For LiCuCl2 (R-3m), a volume per atom of 14.2 Å³ is wanted, within 0.2 Å³. The pressure that gives it is found from MACE-MPA-0 calculations in MACE 0.3.16. Only the settings 0, 3, 6, 9 and 12 GPa are available for runs.

A first run at 0 GPa gives 17.3 Å³. The present value is too high. The side to search is set by a known relation: pressure lowers the volume per atom. Accordingly 3 GPa is used. It yields 16.1 Å³. By a linear estimate, about 7.8 GPa is needed. This is rounded to 9 GPa. There, 14.7 Å³ is obtained. A straight line through the last two results points to about 11.1 GPa. The closest available setting, 12 GPa, gives 14.2 Å³. The result is close enough to 14.2 Å³, and the search is complete.